**Target volume per atom in crystals that contain boron**

Target: a volume per atom of 13.5 Å³, within 0.6 Å³. Candidates: 14 crystals that contain boron. Method: RPBE in VASP 6.6.1, one candidate at a time.

For all candidates, the mean atomic mass is known in advance:

<table>
<tr><th>candidate</th><th>structure</th><th>mean atomic mass (u)</th></tr>
<tr><td>BAs</td><td>zinc blende</td><td>43</td></tr>
<tr><td>CaB4</td><td>I4/mmm</td><td>17</td></tr>
<tr><td>ZrB2</td><td>P6/mmm</td><td>38</td></tr>
<tr><td>ZrB</td><td>P4/mmm</td><td>51</td></tr>
<tr><td>ZrB</td><td>rock salt</td><td>51</td></tr>
<tr><td>BN</td><td>wurtzite</td><td>12</td></tr>
<tr><td>BN</td><td>zinc blende</td><td>12</td></tr>
<tr><td>BBr2</td><td>I4/mmm</td><td>57</td></tr>
<tr><td>HfB2</td><td>P6/mmm</td><td>67</td></tr>
<tr><td>CaBeBC</td><td>P3m1</td><td>18</td></tr>
<tr><td>BaZrB3</td><td>cubic perovskite</td><td>52</td></tr>
<tr><td>TiB2</td><td>P6/mmm</td><td>23</td></tr>
<tr><td>BP</td><td>zinc blende</td><td>21</td></tr>
<tr><td>MgB2</td><td>cubic Laves</td><td>15</td></tr>
</table>

Among crystals that contain boron, a higher mean atomic mass mostly goes with a larger volume per atom. Earlier results show this, and the search uses it.

First candidate: BAs. Result: 14.2 Å³. Too high. We pick a candidate with a lower mean atomic mass, TiB2 (23 u). The result is 8.7 Å³. A straight line through the last two results points to a mean atomic mass of about 40 u. So ZrB2, with 38 u, is next. This gives 10.4 Å³. The search ends without a match. Based on the results so far and the search rule, the wanted crystal should have a mean atomic mass between 38 u and 43 u. No untried candidate has a mean atomic mass in that range. The closest result was for BAs, with 14.2 Å³.